Hf2Ta3C5 (R-3m): finding the biaxial strain in the (0001) plane that gives the wanted density

The task: find the biaxial strain in the (0001) plane at which Hf2Ta3C5 (R-3m) has a density of 13.42 g/cm³, within 0.03 g/cm³. We use SevenNet-l3i5 in SevenNet for each run. Only a fixed set of settings can be run: -2, -1, 0, +1 and +2 %.

Our first setting is 0 %. It gives 13.59 g/cm³. The last value was too high. Since stretching a crystal usually lowers its density, the right move is toward +1 %. The result there is 13.43 g/cm³. That is within the tolerance, so the search stops here.